### Selection among crystals that contain phosphorus by minimum direct gap

This memo records a search among 11 crystals that contain phosphorus for a minimum direct gap of 1.12 eV within 0.05 eV, calculating one candidate at a time with PBEsol in VASP 6.6.1. The mean atomic mass of each candidate is already known and is listed below.

```
candidate	structure	mean atomic mass (u)
B4SbP3	P-43m	32
AlGa4InP6	P3m1	51
Cu4PbP10	R3m	51
Al3AsP2	Imm2	36
Ca3In2P4	Pnnm	53
CaLi2MgAsPO8	P3	22
InCuSn2P4	I-4	67
Sn3P4	P-43m	69
LiCdP	half-Heusler	50
Al2In4Sb2AsP3	Cm	77
B7P2N5	I-4m2	15
```

Earlier results for crystals that contain phosphorus show that a higher mean atomic mass mostly goes with a smaller minimum direct gap. This guides the choice among crystals that contain phosphorus.

1. InCuSn2P4 is calculated first. Its minimum direct gap is 0.18 eV.
2. Since the value falls short of the target, LiCdP is chosen next for its lower mean atomic mass of 50 u. Result: 0.65 eV.
3. By a linear estimate from the last two results, the target lies at a mean atomic mass near 33 u. B4SbP3, at 32 u, is the closest remaining candidate and gives 0.80 eV.
4. The last value is too low. Moving to a lower mean atomic mass, the next candidate is CaLi2MgAsPO8, with 22 u. It gives 4.35 eV.

The mean atomic mass window set by the results and the search rule, 22 u to 32 u, contains no untried candidate, so the search ends without a match. The closest result was for B4SbP3, which gave 0.80 eV.